At which strain along [110] under uniaxial stress does the minimum direct gap of B2TeS2 (I4_1md) reach 1.76 eV, within 0.01 eV? Calculations with PBE in ABINIT 10.8.3 answer this. The accessible settings are limited to -3.6, -2.4, -1.2 and 0 %.

At 0 %, the first result is 1.82 eV. Since the first run, at an extreme setting, came out too high, only the settings on one side remain. Setting −1.2 % follows and gives 1.77 eV. The result is within the tolerance, so the search stops here, after two runs.